Finding the share of S replaced by As that gives ZrPtTeS3 (P3m1) a chosen lattice parameter c

For ZrPtTeS3 (P3m1), the lattice parameter c should reach 11.516 Å, within 0.008 Å. The task is to find the share of S replaced by As at which this happens. Each run is an rVV10 calculation in the unnamed plane-wave code. Runs are possible only at the following settings: 0, 3.7, 8.33 and 16.67 %.

A first run is made at 3.7 %. It gives 11.393 Å. This value is too low. One run does not show which way to go. So a second run is made at 16.67 %. It gives 11.556 Å. The results at 3.7 % and 16.67 % are on opposite sides of the target. I therefore chose 8.33 %, which lies between them. The result is 11.518 Å. This result is within the tolerance of the target. The search ends here.